**Finding the pressure that gives ScAuH2F2 (R3m) the wanted lattice parameter c**

The question here is at which pressure the lattice parameter c of ScAuH2F2 (R3m) reaches 24.226 Å, within 0.070 Å. I answer it with calculations using vdW-DF-cx in SIESTA. For reference, the settings that can be run are 0, 1.5, 3 and 4.5 GPa. Values in between cannot be computed directly.

Starting at 0 GPa, the calculation gives 25.571 Å. So far the result is too high. It is known that pressure usually shortens the lattice parameters. That points to 3 GPa as the next setting, and it gives 24.359 Å. The direction was right, the step too short. At 4.5 GPa the value is 24.001 Å. Between 3 GPa and 4.5 GPa the result passes the target of 24.226 Å, but neither of these two neighbouring settings lands within the tolerance. The nearest result is 24.359 Å, from 3 GPa. A straight-line estimate puts the target at about 3.6 GPa.